Screening of crystals that contain ruthenium for a target density of states near the Fermi level

Which of 10 crystals that contain ruthenium has a density of states near the Fermi level of 0.91 states/eV per atom, within 0.03 states/eV per atom? Candidates are calculated one after another with PBE, run in SIESTA. Earlier calculations give the following values of mean nearest-neighbour distance for the candidates.

<table>
<tr><th>candidate</th><th>structure</th><th>mean nearest-neighbour distance (Å)</th></tr>
<tr><td>PdRu5SiGe2</td><td>Amm2</td><td>2.4473</td></tr>
<tr><td>Ru3W</td><td>Cu3Au type</td><td>2.7318</td></tr>
<tr><td>NbRu3</td><td>Cu3Au type</td><td>2.7567</td></tr>
<tr><td>Ti2AlRu</td><td>P4/mmm</td><td>2.6953</td></tr>
<tr><td>AlCu2Ru</td><td>R-3m</td><td>2.5103</td></tr>
<tr><td>NbRu</td><td>Cmmm</td><td>2.6764</td></tr>
<tr><td>Hf2RuWN4</td><td>Pmmm</td><td>2.2209</td></tr>
<tr><td>Al3CoRu2</td><td>P-3m1</td><td>2.5419</td></tr>
<tr><td>NiCuRu2</td><td>Pmmm</td><td>2.5694</td></tr>
<tr><td>Sr2ZrRuO6</td><td>C2/m</td><td>2.1289</td></tr>
</table>

Among crystals that contain ruthenium, a larger mean nearest-neighbour distance has mostly gone with a higher density of states near the Fermi level in earlier results. The choice is guided by this.

1. NiCuRu2 is calculated first. Its density of states near the Fermi level comes out as 1.24 states/eV per atom.
2. Too high. Next comes PdRu5SiGe2, whose mean nearest-neighbour distance is smaller (2.4473 Å). Result: 0.88 states/eV per atom.

This crystal meets the target. The search was completed in two runs.